## Selection of a crystal from crystals that contain carbon by its exciton binding energy

Target: an exciton binding energy of 0.75 eV, within 0.10 eV. Candidates: 12 crystals that contain carbon. Each is calculated in turn with HSE06+BSE in VASP. Each crystal structure was first relaxed with r2SCAN. The present values were calculated afterwards. Earlier calculations give the energy of the first bright exciton for every candidate. The table lists them.

| candidate | structure | first bright exciton (eV) |
|---|---|---|
| BaMgC4 | Cmmm | 3.0 |
| CuBC4N4 | P-43m | 3.5 |
| SrMgC4 | Cmmm | 3.4 |
| LiAlC2O6 | R-3 | 5.6 |
| CuCSN | R3m | 3.5 |
| KAlC2O6 | R-3 | 6.0 |
| AgCSN | R3m | 3.1 |
| RbAlC2O6 | R-3 | 5.9 |
| YScC3N6 | Cm | 2.7 |
| ScInC3N6 | Cm | 2.6 |
| CsAlC2O6 | R-3 | 5.7 |
| CO2 | P4_12_12 | 8.3 |

Earlier results for crystals that contain carbon show a trend. Those with a higher energy of the first bright exciton mostly have a larger exciton binding energy. This guides the choice of candidates.

The first calculation is for KAlC2O6. The result is 3.19 eV. The value lies above the target. So the next candidate should have a lower energy of the first bright exciton. ScInC3N6 is chosen, at 2.6 eV. Its result is 0.59 eV. A straight line through the last two results puts the target at an energy of the first bright exciton of about 2.8 eV. Among those left, YScC3N6 comes nearest, at 2.7 eV. It gives 0.78 eV. The tolerance is met. This crystal is the result of the search.